# Screening crystals that contain iridium by mean nearest-neighbour distance

Which of these 8 crystals that contain iridium reaches a mean nearest-neighbour distance of 1.9536 Å, to within 0.0100 Å? To find out, we run HSE06 calculations in the unnamed plane-wave code, one crystal after another. The following table gives the mean atomic mass of each candidate, known before the search starts.

```
candidate   structure  mean atomic mass (u)
PdIrGe2        P2_1/c                 111.0
IrWO4            Cmmm                  73.3
TiIr3      Cu3Au type                 156.1
Pt3Ir          P4/mmm                 194.4
Nb2Al3Ir     P6_3/mmc                  76.5
NiIrGe2        Pmc2_1                  99.0
Ti2Co3Ir3        R-3m                 106.1
ZrMnIrSi        F-43m                  91.6
```

For crystals that contain iridium, earlier calculations suggest that mean atomic mass and mean nearest-neighbour distance tend to rise together. The choice of the next candidate follows this trend.

The first candidate is NiIrGe2, and its mean nearest-neighbour distance comes out at 2.3819 Å. The result is above the target. Next is IrWO4, whose mean atomic mass is lower at 73.3 u, and it comes out at 1.9570 Å. Since the value is within the tolerance, this is the crystal the search was meant to find.